We want to find the biaxial strain in the (001) plane at which K2NbSbO6 (P4/mmm) has a band gap of 1.495 eV, with a tolerance of 0.030 eV. To do this, we run r2SCAN calculations in VASP at several settings. Before these calculations, the structures had been relaxed with another method, PBEsol. Only a fixed set of settings is available for the runs, namely -2.4, -1.6, -0.8 and 0 %.

A first run at 0 % returns 1.092 eV.

We started at the edge of the range of settings. That result was too low, which left only the settings on one side as candidates. Of these, -0.8 % came next, with a result of 1.254 eV.

That was a step the right way, yet too small. The next run is further on, at -1.6 %, and it yields 1.419 eV.

The last step went the right way, but not far enough, so we go further, to -2.4 %. This gives 1.588 eV.

We were not able to reach the target within the tolerance. It lies between the results for -2.4 % and -1.6 %, two neighbouring settings, and no setting exists between them. The best we can report is -1.6 %, with 1.419 eV. A linear estimate places the target of 1.495 eV at about -1.96 %.